We want the strain along [0001] under uniaxial stress at which GdCo3B2 (P6/mmm) has a transverse strain of 1.23 %, with a tolerance of 0.10 %. Each run is a SevenNet-l3i5 calculation in SevenNet. The available settings are -3, -1.5, +1.5 and +3 %. Values between them cannot be run.

At +1.5 %, the first run gives -0.54 %.

At this point the result is too low. It is known that a crystal that is stretched in one direction usually shrinks across it. Applying this, the next setting is -3 %, and the run gives 1.17 %.

No further runs are needed, because this value is within the tolerance. In total, the search took two runs.